The aim here is to find the pressure at which the density of ZrO2 (P4_2/nmc) reaches 6.237 g/cm³, to within 0.009 g/cm³. This was done with calculations using PBEsol in VASP. The calculations were limited to the settings 0, 1.5, 3 and 6 GPa. Any answer therefore refers to one of these values rather than to a point in between.

A first run was made at 0 GPa, and the result is 6.145 g/cm³. It is known that pressure raises the density. As the result up to this point was too low, this pointed towards 1.5 GPa, which gave 6.194 g/cm³.

A linear estimate from the last two runs puts the target at roughly 2.8 GPa, so the next run was at 3 GPa, the closest setting available. It gives 6.241 g/cm³. As this falls within the tolerance, no further runs were needed.